Among 11 films with (100) faces, we seek one whose minimum direct gap equals 3.363 eV within 0.090 eV. The minimum direct gap is computed with r2SCAN+rVV10 in the unnamed code, for a single candidate per run. The following table gives, for each candidate, the mean nearest-neighbour distance as found in earlier calculations.

| candidate | crystal structure | film | mean nearest-neighbour distance (Å) |
|---|---|---|---|
| ZrTiO4(100) | Pmma | 7.8 Å | 1.92 |
| Ca4As2O(100) | I4/mmm | 9.0 Å | 2.56 |
| GaAg2BS4(100) | I-4 | 8.2 Å | 2.09 |
| Pb7SeS6(100) | C2/m | 8.6 Å | 2.72 |
| KLaTi2O6(100) | I-42m | 10.9 Å | 1.99 |
| Na3LiAgBr2Cl3(100) | Imm2 | 7.9 Å | 2.62 |
| Li3PS4(100) | I-42m | 8.3 Å | 2.15 |
| InAgS2(100) | Pna2_1 | 10.5 Å | 2.44 |
| InTlS2(100) | I4/mcm | 3.9 Å | 2.67 |
| Mg2AlAgS4(100) | I-42m | 8.5 Å | 2.29 |
| LaZnPO(100) | P4/nmm | 6.0 Å | 2.32 |

For films with (100) faces, earlier results indicate that the minimum direct gap is mostly smaller when the mean nearest-neighbour distance is larger. The next candidate is chosen with this in mind.

1. We start with InTlS2(100) and obtain a minimum direct gap of 1.821 eV.
2. That is too low, so a crystal with a smaller mean nearest-neighbour distance is next: Li3PS4(100), with a mean nearest-neighbour distance of 2.15 Å. It gives 2.424 eV.
3. The result is below the target. We therefore choose a candidate with a smaller mean nearest-neighbour distance, namely ZrTiO4(100) (1.92 Å), and obtain 3.322 eV.

Hence this crystal is the one we set out to find, and the search ends.